We sought the crystal among 15 crystals of two elements whose volume per atom is 12.25 Å³, within 0.90 Å³. The volume per atom was calculated for one candidate at a time with TPSS in VASP. The candidates and their known mean atomic mass are listed below.

| candidate | structure | mean atomic mass (u) |
|---|---|---|
| NdTe | rock salt | 135.9 |
| CdSe | zinc blende | 95.7 |
| GaTl | rock salt | 137.1 |
| PdTe | WC type | 117.0 |
| CoIr | WC type | 125.6 |
| PbS | Cmcm | 119.6 |
| PtSe2 | CdI2 type | 117.7 |
| TaN | WC type | 97.5 |
| GaN | wurtzite | 41.9 |
| AgI | wurtzite | 117.4 |
| AuSb2 | fluorite | 146.8 |
| ZnS | wurtzite | 48.7 |
| PbTe | rock salt | 167.4 |
| PtTe | zinc blende | 161.3 |
| EuO2 | fluorite | 61.3 |

For crystals of two elements, earlier results indicate that the volume per atom is mostly larger where the mean atomic mass is higher. The choice of candidates follows this trend. The first candidate was AuSb2, with a volume per atom of 26.63 Å³. Since the value was above the target, we chose a crystal with a lower mean atomic mass. The choice was CdSe, at 95.7 u, which gave 29.76 Å³. The value for CdSe moved away from the target, which the rule of thumb did not predict. Other factors besides the mean atomic mass are involved. To lower the result, the next candidate needed a lower mean atomic mass. GaN, with 41.9 u, gave 11.59 Å³. It is therefore the crystal that was looked for. The search required three runs.